The task is to find the pressure at which Ba2LaSbO6 (C2/m) has a band gap of 3.540 eV, to within 0.030 eV. The calculations use PW91 in SIESTA. Only the following settings are available for runs: 0, 3, 6 and 12 GPa.

A first calculation at 0 GPa yields 3.182 eV. An initial calculation at the limit of the range gave a value below the target. Only settings in one direction are therefore left, and 3 GPa follows with 3.362 eV. A straight line through the last two runs reaches the target at about 6.0 GPa. The nearest available setting is 6 GPa, which gives 3.521 eV. This result is close enough to the target of 3.540 eV, and we stop here after three runs.